Search over thickness of a film with (100) faces for a chosen mean nearest-neighbour distance of ZrTiN2 (Pmmn)

For ZrTiN2 (Pmmn) I look for the thickness of a film with (100) faces that brings the mean nearest-neighbour distance to 2.09 Å, give or take 0.01 Å, using PET-OMat-S in UPET 0.3.1. The settings available to me are 4.6, 6.2, 7.7 and 9.3 Å, and no others.

At 4.6 Å the first run gives 2.00 Å.

My first run was at one end of the range of settings, and its value came out too low. That leaves only settings on one side, so I ran 6.2 Å next. It gives 2.04 Å.

That moved the right way but not far enough, so I go further, to 7.7 Å. It gives 2.07 Å.

The value moved toward the target without reaching it, so I continue to 9.3 Å and get 2.09 Å.

Close enough to 2.09 Å. I stop the search after four runs.